### Crystals of four elements: search for a prescribed volume per atom

Among 12 crystals of four elements, which one has a volume per atom of 28.74 Å³, to within 0.70 Å³? Candidates are calculated one after the other with PBEsol+U in Quantum ESPRESSO. The mean atomic mass is already known for each candidate and is listed in the following table.

| candidate | structure | mean atomic mass (u) |
|---|---|---|
| Zn2BeSeS2 | P3m1 | 47.1 |
| LaTaGe2O8 | I-4m2 | 49.4 |
| Ba2TiPbO6 | P4/mmm | 62.6 |
| AlHgSbSe | R3m | 107.1 |
| Sr2TiMnO6 | Fm-3m | 37.4 |
| BaSrTi2O6 | P4mm | 41.7 |
| Ba2TiSnO6 | Fm-3m | 53.7 |
| Mg2Hg2Te3S | Pmm2 | 108.1 |
| InGaZnO4 | R3m | 44.8 |
| Ba2TiMnO6 | Fm-3m | 47.3 |
| Rb2KCrF6 | Fm-3m | 37.6 |
| Cs2KCrF6 | Fm-3m | 47.1 |

The selection of candidates is guided by earlier results for crystals of four elements, in which a higher mean atomic mass mostly goes with a larger volume per atom. The first calculation is carried out for Ba2TiPbO6 and yields a volume per atom of 14.13 Å³. This is too low, so a crystal with a higher mean atomic mass is chosen next: Mg2Hg2Te3S, with a mean atomic mass of 108.1 u. It gives 31.18 Å³. The straight line through the two latest results reaches the target at a mean atomic mass near 101.6 u. AlHgSbSe, whose mean atomic mass of 107.1 u is the closest among those left, gives 28.83 Å³. This crystal meets the criterion, and no further candidates need to be examined.